**Search for a given mean nearest-neighbour distance among crystals that contain niobium**

For 11 crystals that contain niobium, the mean nearest-neighbour distance is calculated successively with PET-MAD-S 1.6 in UPET 0.3.1 until one is found with a value of 2.674 Å, within 0.030 Å.

For all candidates, the mean atomic mass is available beforehand and appears in the table that follows.

| candidate | structure | mean atomic mass (u) |
|---|---|---|
| Y2TaNbO8 | P-4m2 | 48.30 |
| ZrHf3Nb2N6 | P3m1 | 74.71 |
| TaNbMo2 | Heusler | 116.44 |
| TiTaNbN3 | C2/c | 60.62 |
| NbW3C2N2 | Pmm2 | 87.06 |
| Ti4NbRuC3N3 | Pm | 38.62 |
| Nb3Ru | Fm-3m | 94.95 |
| TaNbC2 | Imma | 74.47 |
| Nb4AsP3 | P1 | 67.43 |
| Nb6AlAu | Pm-3 | 97.67 |
| NbWMo | P-3m1 | 124.23 |

Prior results for crystals that contain niobium suggest that the mean nearest-neighbour distance is mostly larger where the mean atomic mass is higher, and the search makes use of this relation. For Nb4AsP3, the first candidate, the mean nearest-neighbour distance is found to be 2.542 Å. Since the value falls short of the target, the search turns to a crystal with a higher mean atomic mass, namely ZrHf3Nb2N6 (74.71 u). The result is 2.228 Å. The calculation for ZrHf3Nb2N6 departs from the target rather than approaching it. This indicates that other factors besides the mean atomic mass play a part. The search goes on. Since the value falls short of the target, the search turns to a crystal with a higher mean atomic mass, namely NbWMo (124.23 u). The result is 2.760 Å. A linear estimate based on the last two calculations gives a mean atomic mass of approximately 116.22 u. The search continues with TaNbMo2, whose mean atomic mass of 116.44 u is the nearest available, and obtains 2.795 Å. Against the expectation from the rule of thumb, TaNbMo2 gives a value further from the target. The mean atomic mass is therefore not the sole factor, and the search proceeds. As the result is too high, Nb6AlAu is chosen next, its mean atomic mass of 97.67 u being lower. It produces 2.657 Å. This crystal thus satisfies the condition of the search, which ends here.